Our target is a minimum direct gap of 4.052 eV for SrCaSn2O6 (P4/mmm), within 0.050 eV. We vary the pressure and calculate each setting with HSE06@PBE in GPAW. All structures here are relaxed beforehand with PBEsol. We restrict the search to 0, 4, 8 and 12 GPa, since these are the only settings at which a run is possible.

Our first setting is 0 GPa. It gives 3.410 eV.

Our first choice is the setting at one end of the range, and the result is too low. Only one side is left to search. We continue with 8 GPa, which gives 4.078 eV.

This result meets the target within the tolerance, and the search ends.